At which share of O replaced by S does the density of CdO (zinc blende) come to 6.66 g/cm³, within 0.09 g/cm³? To answer this, PBEsol calculations are run in GPAW at several settings. The set of settings for which runs can be carried out is fixed to 0, 25, 50, 75 and 100 %.

The starting point is 100 %, and the result there is 4.87 g/cm³. Because the first run was made at an extreme setting and came out too low, every remaining choice lies on one side of it. The workflow therefore moves to 50 %, and this run returns 5.70 g/cm³. The last step helped without going far enough, so the search goes on to 25 %. There the result is 6.15 g/cm³. The change was in the right direction but too small. Moving further, to 0 %, gives 6.63 g/cm³. The search is complete after four runs, because this value is within the tolerance.